The question is which pressure brings the density of AlSb (R-3m) to 5.81 g/cm³, within 0.03 g/cm³. Each run uses r2SCAN in GPAW 26.7.0. Available settings for runs: 0, 2, 4 and 8 GPa, and none in between.

A first calculation at 0 GPa yields 5.48 g/cm³.

The current value is too low. As pressure raises the density, the search steps to 4 GPa and obtains 5.82 g/cm³. That meets the target of 5.81 g/cm³ within tolerance. The search stops here, after two runs.